The search covers 10 crystals of space group P1 and looks for an effective electron mass of 0.28 mₑ, allowing 0.02 mₑ. Candidates are calculated singly with r2SCAN, using VASP. Each candidate's minimum direct gap has been calculated before, and the table below summarizes these results.

\begin{tabular}{lr}
\hline
candidate & minimum direct gap (eV) \\
\hline
Zn4SiGe3N8 & 2.443 \\
SiGeSnO6 & 3.825 \\
AlGaIn2S6 & 1.993 \\
Ga2TeSe2 & 1.569 \\
Zn2Sn2SbAsP2 & 0.498 \\
Mg4Si3GeN8 & 4.726 \\
Si3GeSeN4O & 4.250 \\
CdHg5Te6 & 0.976 \\
Cd4Si3GeN8 & 2.302 \\
Mg3Si2Ge2SnN8 & 2.254 \\
\hline
\end{tabular}

For crystals of space group P1, a larger minimum direct gap has mostly been found together with a larger effective electron mass in earlier results. The search uses this to decide which candidate to calculate next.

For Ga2TeSe2, the first crystal calculated, the effective electron mass is 0.18 mₑ. This is too low, so the next candidate should have a larger minimum direct gap. The choice is AlGaIn2S6, whose minimum direct gap is 1.993 eV, and it gives 0.30 mₑ. Since the result lies within the tolerance around the target of 0.28 mₑ, this crystal is the one sought, and the search is complete.